The aim is to find which of 11 crystals that contain yttrium has an elastic constant C11 of 189 GPa, within 8 GPa. The elastic constant C11 is calculated with PBEsol in VASP 6.6.1, one candidate at a time. The volume per atom of each candidate is already known from earlier calculations and is listed in the table below.

| candidate | structure | volume per atom (Å³) |
|---|---|---|
| YNi2B2C | I4/mmm | 10.557 |
| KYMgN2 | P-4m2 | 21.236 |
| YInN2 | R3m | 16.681 |
| YNiSb | half-Heusler | 20.546 |
| YCuAs2 | P4/nmm | 18.123 |
| YAuPb | half-Heusler | 25.466 |
| YTe | rock salt | 28.113 |
| NaYS2 | R-3m | 22.061 |
| YScAl2N4 | R-3m | 10.516 |
| LaYBe3As4 | P-6m2 | 22.402 |
| Y2SeO2 | P-3m1 | 16.866 |

Earlier results for crystals that contain yttrium show that those with a larger volume per atom mostly have a lower elastic constant C11. This trend guides the choice of the next candidate.

The first calculation, for YTe, yields an elastic constant C11 of 178 GPa. As the result falls short of the target, we turn to a crystal with a smaller volume per atom, namely YAuPb (25.466 Å³), which yields 126 GPa. The calculation for YAuPb did not follow the rule of thumb, as its result lies further from the target. The volume per atom is thus only a rough guide, and the search proceeds. As the result falls short of the target, we turn to a crystal with a smaller volume per atom, namely KYMgN2 (21.236 Å³), which yields 102 GPa. Against the rule of thumb, KYMgN2 gave a value further from the target. The volume per atom alone does not decide the outcome, and the search goes on. To raise the value toward the target, we move to a smaller volume per atom with YInN2, whose volume per atom is 16.681 Å³. Its result is 190 GPa. That value is close enough to the target of 189 GPa, so this crystal is the one sought.